**Searching among crystals with the zinc-blende structure for a target elastic constant C44**

The task is to find, among 13 crystals with the zinc-blende structure, one whose elastic constant C44 is 76 GPa to within 6 GPa. Each candidate is calculated in turn with optB86b-vdW in VASP 6.6.1. The following table gives the volume per atom for each candidate, as obtained in earlier calculations.

\begin{tabular}{lr}
\hline
candidate & volume per atom (Å³) \\
\hline
AlN & 10.6 \\
SiC & 10.5 \\
TaC & 14.0 \\
CdTe & 35.2 \\
InAs & 29.0 \\
InN & 15.8 \\
ScN & 14.4 \\
GaAs & 23.2 \\
CdSe & 29.1 \\
GaSb & 29.2 \\
InSb & 35.6 \\
AlSb & 29.8 \\
GaN & 11.5 \\
\hline
\end{tabular}

Earlier results for crystals with the zinc-blende structure show that those with a larger volume per atom mostly have a lower elastic constant C44. We use this to guide the choice.

The first candidate is InAs, and its elastic constant C44 comes out as 33 GPa. That is too low, so we turn to a crystal with a smaller volume per atom: GaAs, with 23.2 Å³. It gives 52 GPa. From the last two results, a straight line suggests a volume per atom of roughly 15.9 Å³. Among the candidates still open, InN is closest with 15.8 Å³. It gives 76 GPa. This crystal meets the target of 76 GPa within the tolerance, so it is the one we were looking for. The search took three runs.